## Selecting from crystals that contain tellurium by band gap

We seek, among 9 crystals that contain tellurium, a crystal whose band gap is 0.463 eV to within 0.050 eV. Each candidate is calculated in turn using PBE+D3(BJ) in GPAW 26.7.0. Structural relaxation was carried out separately, with PBEsol, prior to these calculations.

Known values of the mean atomic mass for the candidates are as follows.

<table>
<tr><th>candidate</th><th>structure</th><th>mean atomic mass (u)</th></tr>
<tr><td>MgZnHgTe3</td><td>P3m1</td><td>112</td></tr>
<tr><td>TeO2</td><td>P4_12_12</td><td>53</td></tr>
<tr><td>MgCd2HgTe4</td><td>Cm</td><td>120</td></tr>
<tr><td>Zn3CdHg2Te6</td><td>Cm</td><td>123</td></tr>
<tr><td>KNaHgTe2</td><td>P-4m2</td><td>104</td></tr>
<tr><td>AlCuTe2</td><td>I-42d</td><td>86</td></tr>
<tr><td>Cd2HgTe3</td><td>P3m1</td><td>135</td></tr>
<tr><td>Cd2Hg3Te4Se</td><td>Imm2</td><td>142</td></tr>
<tr><td>HgCdTe2</td><td>Cm</td><td>142</td></tr>
</table>

For crystals that contain tellurium, earlier results indicate that the band gap is mostly smaller where the mean atomic mass is higher. The choice of candidates follows this trend. The first run concerns Cd2Hg3Te4Se and gives 0.000 eV. The result is below target, so a lower mean atomic mass is called for. Zn3CdHg2Te6 has 123 u and comes out at 0.400 eV. Linear estimate from the last two points: a mean atomic mass of about 120 u. The closest remaining candidate is MgCd2HgTe4, at 120 u, which gives 0.775 eV. The search for a crystal with 0.463 eV ends without a match. The rule and the results so far place the required mean atomic mass between 120 u and 123 u. No untried candidate has mean atomic mass in this range. The closest of the computed values was that of Zn3CdHg2Te6, namely 0.400 eV.